To find a crystal among 10 crystals that contain nitrogen with a band gap of 4.8 eV, within 0.2 eV, the candidates were calculated one by one with HSE06, using VASP. Relaxation of the crystal structures had been carried out beforehand with r2SCAN+rVV10. The table below gives the mean atomic mass of every candidate, which was known beforehand.

```
candidate         mean atomic mass (u)
InBN2 (Pmm2)                      38.4
BN (R3m)                          12.4
Ga2BN3 (Amm2)                     32.0
BN (Fmm2)                         12.4
ScBN2 (Pmm2)                      20.9
GaN (P-6m2)                       41.9
B3SbN2 (R32)                      30.4
GaB5N6 (P-62m)                    17.3
CuAgGe4N6 (Amm2)                  45.5
GaB2N3 (Cmcm)                     22.2
```

Among crystals that contain nitrogen, earlier results had shown that a higher mean atomic mass was mostly accompanied by a smaller band gap. I used this to choose the next candidate.

The first candidate was GaB2N3, whose band gap came out as 3.8 eV. As the result lay below the target, GaB5N6 was taken next for its lower mean atomic mass of 17.3 u, and it gave 4.8 eV. This was the crystal that had been sought, and the search ended there.